The task: find, among 10 crystals of space group R-3m, a crystal whose elastic constant C44 equals 140 GPa to within 4 GPa. PET-OMat-S calculations in UPET handle one candidate at a time. For each candidate, the table gives the mean nearest-neighbour distance known from earlier calculations.

```
candidate	mean nearest-neighbour distance (Å)
Sc4GaPt3	2.837
Ni2Cu5	2.515
Sc3AlN4	2.195
Sc3InN4	2.270
Y2BiSb	3.123
Y4Se3	2.872
Sc3GaN4	2.223
Hf2PN	2.380
Hf3V2CN4	2.174
MnCo2Ni2	2.480
```

For crystals of space group R-3m, earlier results link a larger mean nearest-neighbour distance mostly to a lower elastic constant C44. We pick candidates with this in mind.

A first calculation for Sc3InN4 yields 99 GPa. Since the value is too low, we choose Sc3AlN4, with a smaller mean nearest-neighbour distance of 2.195 Å, and obtain 130 GPa. The result falls short of the target. Next comes Hf3V2CN4, whose mean nearest-neighbour distance is smaller at 2.174 Å, and it yields 143 GPa. That matches the target 140 GPa within the tolerance, and the search stops at this crystal after three runs.